Finding the share of As replaced by Sb that gives ZnSiAs2 (I-42d) a chosen formation energy

The question here is at which share of As replaced by Sb the formation energy of ZnSiAs2 (I-42d) reaches 0.0785 eV/atom, within 0.0100 eV/atom. We answer it with calculations using PBEsol in CP2K. Calculations are available only at the following settings: 0, 25, 50, 75 and 100 %.

The first run, at 0 %, gives −0.1435 eV/atom. With the first run at the edge of the range and its value too low, there is just one direction left. We continue with 25 % and obtain −0.0699 eV/atom.

Drawing a straight line through the last two results, we expect the target at about 75 %. The run at 75 %, the nearest setting we can use, gives 0.0395 eV/atom. A straight line through the last two runs reaches the target at about 93 %. The nearest setting available is 100 %, which gives 0.0829 eV/atom. This meets the target within the tolerance. In total the search took four runs.